**The biaxial strain in the (10-10) plane that brings Ti3Nb2N5 (R-3m) to a chosen volume per atom**

At what biaxial strain in the (10-10) plane does the volume per atom of Ti3Nb2N5 (R-3m) reach 9.87 Å³, within 0.02 Å³? Calculations with PBEsol in the unnamed code answer the question. The calculations could be run only at -1.6, -0.8, 0, +0.8 and +1.6 %.

The search begins at 0 %, which gives 9.78 Å³.

So far the value is too low. Physics tells us that stretching a crystal usually gives it more volume. That points the search toward +0.8 %. The run there gives 9.88 Å³.

This meets the target closely enough, and the search ends.

Between the runs, an interpolation puts exactly 9.87 Å³ at about +0.720 %.